This example shows how to search 9 crystals of three elements for a band gap of 2.627 eV, to within 0.100 eV, by calculating the band gap of one candidate at a time with G0W0@r2SCAN in VASP 6.6.1. Before these calculations, the crystal structures were relaxed with a different method, PBEsol.

The mean atomic mass is already known for all the candidates. It is listed below.

<table>
<tr><th>candidate</th><th>structure</th><th>mean atomic mass (u)</th></tr>
<tr><td>LiHS</td><td>Pmc2_1</td><td>13</td></tr>
<tr><td>Al2BAs3</td><td>Imm2</td><td>48</td></tr>
<tr><td>CdZnS2</td><td>P3m1</td><td>60</td></tr>
<tr><td>Na7LiO8</td><td>C2/m</td><td>18</td></tr>
<tr><td>TiSi3O8</td><td>Cmmm</td><td>22</td></tr>
<tr><td>ZrW2O8</td><td>C2/m</td><td>53</td></tr>
<tr><td>Zn3SeS2</td><td>P6_3mc</td><td>57</td></tr>
<tr><td>GaBN2</td><td>P3m1</td><td>27</td></tr>
<tr><td>CsPbBr3</td><td>cubic perovskite</td><td>116</td></tr>
</table>

Among crystals of three elements, a higher mean atomic mass has mostly gone with a smaller band gap in earlier results, and this helps us decide what to try next.

We start with GaBN2, whose band gap comes out as 4.984 eV.

That is too high, so we pick a crystal with a higher mean atomic mass: CdZnS2, whose mean atomic mass is 60 u. It gives 2.690 eV.

This lies within the tolerance, so we have found our crystal after two runs.